### Search for a specific effective electron mass among crystals that contain germanium

Among 9 crystals that contain germanium, I looked for one with an effective electron mass of 0.311 mₑ (within 0.010 mₑ), calculating candidates one by one with PBEsol in VASP.

For each candidate, the band gap from earlier calculations is as follows.

| candidate | structure | band gap (eV) |
|---|---|---|
| Mg2GeSnAs4 | I-4 | 0.59 |
| Ge3SnO8 | Immm | 1.18 |
| MgAl4GeN6 | Cm | 3.17 |
| Ge3Sn3N8 | Imm2 | 0.50 |
| Si11GeN16 | P1 | 4.30 |
| SiGeSn2O8 | P3m1 | 1.78 |
| CsGeI2Br | Pmm2 | 0.54 |
| CsGeI3 | P4/mbm | 0.30 |
| Sr3GeTe | P3m1 | 0.39 |

As a guide, earlier results for crystals that contain germanium suggest that a larger band gap usually goes with a larger effective electron mass, and candidates are chosen on that basis.

Starting with Ge3Sn3N8, the result is 0.128 mₑ. The value is too low. Moving to a larger band gap, the next candidate was SiGeSn2O8, with 1.78 eV, and it gave 0.366 mₑ. A linear estimate from the last two results points to a band gap near 1.48 eV. The closest remaining candidate is Ge3SnO8, at 1.18 eV, which gives 0.206 mₑ. After three runs, the search has not found a suitable crystal. The results and the guiding rule place the wanted band gap between 1.18 eV and 1.78 eV, yet no candidate left to try lies in that interval. The nearest value came from SiGeSn2O8, with 0.366 mₑ.